Which biaxial strain in the (100) plane gives ScAlN2 (P4/mmm) an in-plane stress of 11.69 GPa, within 1.00 GPa? We address this with PBEsol calculations in ABINIT. Calculations are available only at -2.4, -1.2, +1.2 and +2.4 %.

We start at −1.2 %. This gives −6.78 GPa. The result to date is too low. The next step follows from the fact that more stretching needs more tensile stress. Setting +1.2 % gives 6.13 GPa. A linear estimate places the target near +2.2 %. The closest available setting is +2.4 %. The run gives 11.89 GPa. This agrees with the target within the tolerance, and the search ends.